Finding the biaxial strain in the (001) plane that gives GeSn3O8 (I-42m) a chosen minimum direct gap

The biaxial strain in the (001) plane is varied until the minimum direct gap of GeSn3O8 (I-42m), calculated with PBE in CP2K, lies within 0.040 eV of 0.754 eV. All structures had first been relaxed, using PBEsol. The choice is limited to -2.4, -1.2, 0, +1.2 and +2.4 %, since runs are possible only there.

The first run, at +1.2 %, gives 0.832 eV. The value is too high. With one run the direction is unknown, so a second is made at 0 %, giving 0.994 eV.

Wrong direction: the next run, at +2.4 % on the other side, gives 0.656 eV. Between +1.2 % and +2.4 % no further setting exists, although the target of 0.754 eV falls between their results. Neither is close enough. +1.2 % comes closest, at 0.832 eV, and a straight line through both results reaches the target at roughly +1.7 %.